# A search over crystals of space group Immm for a given Young's modulus

Which of these 8 crystals of space group Immm has a Young's modulus of 539.1 GPa, within 20.0 GPa? To find out, I calculate the Young's modulus for one candidate at a time with PET-OMAD-S in UPET. Earlier calculations give the volume per atom for every candidate, as follows:

\begin{tabular}{lr}
\hline
candidate & volume per atom (Å³) \\
\hline
MoB4 & 8.42 \\
LaY2Se3 & 24.38 \\
ZrHf2C3 & 12.41 \\
HfVB4 & 8.78 \\
Sc2TeS2 & 24.13 \\
YSc2In2N5 & 12.38 \\
La3SeS2 & 25.50 \\
WSn3O8 & 12.30 \\
\hline
\end{tabular}

In earlier results for crystals of space group Immm, the ones with a larger volume per atom were mostly the ones whose Young's modulus was lower, and that guided the order of the search.

The first candidate was Sc2TeS2, with a Young's modulus of 79.5 GPa. Too low, so the search moved to a smaller volume per atom. The next candidate, MoB4 with 8.42 Å³, gave 527.5 GPa. Since that is close enough to 539.1 GPa, this crystal is the one the search was meant to find, and the search ends after two runs.